We want the strain along [100] under uniaxial stress at which Na2BiSbO4 (C2) has a volume per atom of 15.491 Å³, give or take 0.007 Å³. I used r2SCAN in the unnamed plane-wave code to find it. I can only run it at 0, +0.75, +1.5 and +2.25 %.

At 0 %, the first result is 15.443 Å³. Right now the value is too low. Since stretching a crystal usually gives it more volume, I moved to +0.75 %. The value there is 15.487 Å³. That is within the tolerance, so the search stops here.